I had 9 crystals of space group Cmmm and wanted one with a density of 8.21 g/cm³, give or take 0.20 g/cm³. Using EAM in LAMMPS, I calculated the density for one candidate after another. For every candidate, the mean atomic mass is already known:

| candidate | mean atomic mass (u) |
|---|---|
| FePd3 | 94 |
| Fe2Co3Pt | 81 |
| FeNi3 | 58 |
| Fe5Co4Ni | 57 |
| Al3Cu | 36 |
| FeCo2Ni | 58 |
| FePt3 | 160 |
| Fe9Pd2Pt | 76 |
| ZrW | 138 |

Earlier results offer a useful hint for crystals of space group Cmmm. Those with a higher mean atomic mass mostly also have a higher density, so I chose with that in mind. The search opens with Fe2Co3Pt, whose density turns out to be 11.70 g/cm³. The value is too high, so the next candidate has a lower mean atomic mass: Fe5Co4Ni, at 57 u, giving 8.35 g/cm³. This is the crystal I was looking for, and the search ends after two runs.